# Finding the biaxial strain in the (100) plane that gave HfSe2 (P2_1/c) a set in-plane stress

Goal: an in-plane stress of 1.30 GPa (within 0.30 GPa) for HfSe2 (P2_1/c), to be reached by adjusting the biaxial strain in the (100) plane. All runs used PBE in the unnamed code. Settings available for the runs: -2, -1, +1 and +2 %. Nothing in between could be run.

The series began at +2 %, with a result of 2.79 GPa. Since the value was too high and more stretching needs more tensile stress, the setting was moved to +1 %. That run gave 1.42 GPa. That met the target within the tolerance. The search was closed after two runs.